The ionisation energy of SnSe2 (CdI2 type) as a function of number of layers

Calculations with PBE+D3(BJ), done in GPAW, are used to find the number of layers at which the ionisation energy of SnSe2 (CdI2 type) comes to 5.90 eV, within a tolerance of 0.01 eV. For reference, the available settings are 1, 2, 3 and 5 layers, and no others.

A first run is made at 2 layers. The result is 5.93 eV.
The value is above the target, and a single run cannot tell the direction, so we try 1 layer next. The result is 5.96 eV.
Since the change went away from the target, the next setting is 5 layers, in the other direction. It yields 5.82 eV.
Between 2 layers and 5 layers the value passes the target, so 3 layers is tried next and gives 5.90 eV.
That is close enough to the target of 5.90 eV, and the search stops here.